## Target band gap: a search over crystals of three elements

Which of 10 crystals of three elements has a band gap of 4.53 eV, within 0.20 eV? We compute the band gap one candidate at a time with PBE0 in VASP. Prior to these runs, each structure was relaxed with HSE06.

Listed below is the mean atomic mass of each candidate, already known:

```
candidate          mean atomic mass (u)
CaPbP2 (I-42d)                    77.31
ZnSnO3 (R3c)                      46.42
Zn2SnO4 (Cmmm)                    44.78
AlCuTe2 (Pmn2_1)                  86.43
SrCrO2 (P4/mmm)                   42.90
SrSnO3 (I4/mcm)                   50.87
AlGa2N3 (P3m1)                    34.74
SnSiO4 (I-4)                      35.13
LiAsSe2 (R3m)                     59.95
HfSiO4 (I4_1/amd)                 45.10
```

Among crystals of three elements, a higher mean atomic mass has mostly gone with a smaller band gap in earlier results. The choice follows this.

First up is CaPbP2: 2.08 eV. Below the target, hence SrSnO3 next, whose mean atomic mass of 50.87 u is lower. Result: 4.22 eV. From a straight line through the last two points, the mean atomic mass should be near 47.04 u. We choose ZnSnO3, with 46.42 u, and obtain 3.85 eV. With ZnSnO3, the value went the wrong way, which shows that the mean atomic mass is not the only factor. We go on. Since the value is too low, we pick SrCrO2 with its lower mean atomic mass (42.90 u) and obtain 2.88 eV. SrCrO2 took the value further from the target despite its mean atomic mass, so the rule of thumb has limits here. We continue. Since the value is too low, we pick AlGa2N3 with its lower mean atomic mass (34.74 u) and obtain 4.52 eV. The target, 4.53 eV, is met within tolerance, so the search ends with this crystal after five runs.